The biaxial strain in the (111) plane at which C (diamond) attains a given phonon-limited hole mobility at 300 K

Calculations with r2SCAN in VASP serve to find the biaxial strain in the (111) plane at which the phonon-limited hole mobility at 300 K of C (diamond) equals 4165.3 cm²/(V s) within 300.0 cm²/(V s). The mobility also draws on other calculations: HSE06 bands from VASP, and GGA electron–phonon couplings from Quantum ESPRESSO. Calculations are available only at -2.4, -1.2, 0 and +1.2 %.

The initial run at 0 % yields 2733.6 cm²/(V s). Since the value is too low and one run leaves the direction open, the next run is at -1.2 %, giving 3466.2 cm²/(V s). A linear estimate from the last two runs puts the target near -2.3 %. The closest setting available is -2.4 %, which gives 4899.5 cm²/(V s). The target of 4165.3 cm²/(V s) lies between the results for the neighbouring settings -2.4 % and -1.2 %, yet neither comes within the tolerance. The closer is -1.2 %, with 3466.2 cm²/(V s), and a straight line between the two results reaches the target at about -1.8 %.